### Finding a target Fermi velocity among crystals of space group R-3m

The target is a Fermi velocity of 6.4 ×10⁵ m/s, with a tolerance of 0.2 ×10⁵ m/s, among 13 crystals of space group R-3m. Each candidate is calculated separately with PBEsol in Quantum ESPRESSO.

Here is the volume per atom of each candidate, taken from earlier calculations:

| candidate | volume per atom (Å³) |
|---|---|
| CrFe3 | 10.9 |
| RhIr | 13.8 |
| Al3Ir | 15.1 |
| FeCoNi2 | 10.6 |
| FeNi3 | 10.6 |
| NiIr | 12.4 |
| Ga2AsP | 17.5 |
| RuMo | 14.3 |
| Ti2HC | 9.7 |
| TaAlC2 | 10.3 |
| TiAlN2 | 8.9 |
| Mo2N | 11.7 |
| NiCu2Ag | 12.5 |

The choice follows a trend seen in earlier results for crystals of space group R-3m: those with a larger volume per atom mostly have a higher Fermi velocity as well.

First up is RhIr. Its Fermi velocity comes out at 6.1 ×10⁵ m/s. Since the value falls short, a candidate with a larger volume per atom comes next. That is RuMo (14.3 Å³), which gives 5.8 ×10⁵ m/s. This run on RuMo did not follow the expected trend, so the volume per atom is not the only thing that counts. The search continues. To bring the value up, the next candidate has a larger volume per atom: Al3Ir (15.1 Å³). The result is 6.3 ×10⁵ m/s. That matches the target within the tolerance, so the search stops with this crystal.